## Finding the biaxial strain in the (110) plane that gives Ga2CdSe4 (I-4) a target volume per atom

The target is a volume per atom of 26.73 Å³ for Ga2CdSe4 (I-4), with a tolerance of 0.04 Å³, and the setting to be varied is the biaxial strain in the (110) plane. The calculations are done with PBE in VASP. Only the settings -0.75, 0, +0.75 and +1.5 % are available for the runs.

The first calculation, at 0 %, gives 27.01 Å³. Stretching a crystal usually gives it more volume, as is known from physics. With the current value too high, this fixes the side on which the next setting lies, and -0.75 % was therefore run. Its result was 26.74 Å³. This is close enough to the target to end the search, which took two runs in total.